For GaAl3N4 (Pm), we look for the biaxial strain in the (010) plane giving a density of 4.122 g/cm³, accepting results within 0.010 g/cm³. The calculations use MACE-MPA-0+D3(BJ) in MACE 0.3.16. Calculations can be carried out only at -2, -1, 0, +1 and +2 %, so any answer is restricted to these settings.

The first run, at -1 %, gives 4.067 g/cm³. Because stretching a crystal usually lowers its density and the current value is too low, the workflow selects -2 % as the next setting. It returns 4.121 g/cm³. This meets the target of 4.122 g/cm³ within the tolerance, which concludes the search.